Our task is to locate the share of P replaced by Si that brings the lattice parameter b of TaNbP2 (Pc) to 4.701 Å, within 0.004 Å, by means of PBEsol calculations in GPAW 26.7.0. The admissible settings for a run are 0, 6.25, 12.5 and 25 %. No other values can be treated.

A first calculation at 25 % gives a value of 4.726 Å. The first run was made at the extreme setting, and the value obtained is too high. Only settings on one side remain, so 6.25 % is taken next. It gives 4.709 Å. We have moved the right way but have not yet gone far enough. A run at 0 % gives 4.690 Å. The settings 0 % and 6.25 % are neighbours, and their results bracket the target of 4.701 Å. Neither result, however, lies within the tolerance. The closer of the two is 6.25 %, with 4.709 Å. A straight line between the two results reaches the target at about 3.6 %.